Among 12 crystals that contain magnesium, a crystal with an effective electron mass of 0.423 mₑ ± 0.010 mₑ is sought. Candidates are calculated one after another using Quantum ESPRESSO 7.5 at the PBE level.

For each candidate, the band gap has been obtained in earlier calculations. These values are listed here.

```
candidate   structure  band gap (eV)
CaMgAsI          Pmm2          1.062
MgH2             Pbcn          3.639
Mg2ZnO3         P-3m1          2.962
SrMgZnN2         P2/m          1.038
MgCd3S4         P-4m2          1.441
Mg8ZnCdO10       C2/m          2.642
CaMg2Sb2        P-3m1          0.813
Mg6ZnO7          R-3m          3.396
Mg6AsP2Br3        R32          0.655
Mg2TiGeO6          R3          3.191
Mg2ZrHfO6      P4/mmm          0.730
Mg2ZnCdO4          Pm          1.252
```

The choice of candidates is guided by earlier results for crystals that contain magnesium, in which a larger band gap mostly goes with a larger effective electron mass. A first calculation for Mg2ZnO3 gave an effective electron mass of 0.304 mₑ. Being below the target, the result points to a larger band gap. For Mg6ZnO7 (band gap 3.396 eV), the calculation gave 0.429 mₑ. This is within the tolerance of the target, so this crystal is the one sought, and the search was ended after two runs.